## The hunt for a set maximum gap near the Fermi level among point defects in crystals that contain tin

There are 9 point defects in crystals that contain tin to choose from, and the target is a maximum gap near the Fermi level of 0.217 eV, within 0.050 eV. Each candidate gets its own LDA calculation in CP2K.

Previous calculations supply the distance to the site's neighbours for all of the candidates, collected here.

```
candidate	crystal structure	defect	mean distance to neighbours (Å)
Sn2SeS3	P3m1	Ge-doped, cell of 24 atoms	2.5041
Si13Sn	R3	B-doped, cell of 28 atoms	2.0895
SnC	P6_3mc	6.25% N	2.1782
Si3SnO8	P2/m	Sb-doped, cell of 48 atoms	2.0641
SnSeS	P6_3mc	12.5% Cl	2.7504
SnO2	I4_1/amd	Bi-doped, cell of 30 atoms	2.1759
GeSn3O8	P2	Sb-doped, cell of 24 atoms	2.0550
ZrSnSe3S	P3m1	Cl-doped, cell of 24 atoms	2.6707
ZnSnO3	R3c	Ga-doped, cell of 40 atoms	2.0133
```

Among point defects in crystals that contain tin, a larger distance to the site's neighbours has mostly gone together with a smaller maximum gap near the Fermi level in earlier results, and that pattern guides the search. The search starts with Bi-doped SnO2, which gives 1.043 eV. Since the value is above the target, Ge-doped Sn2SeS3 follows, its distance to the site's neighbours of 2.5041 Å being larger. It returns 0.326 eV. Above the target, then. Next in line is Cl-doped ZrSnSe3S, chosen for its larger distance to the site's neighbours of 2.6707 Å, and it gives 0.200 eV. That matches the target of 0.217 eV, so this crystal is the one sought.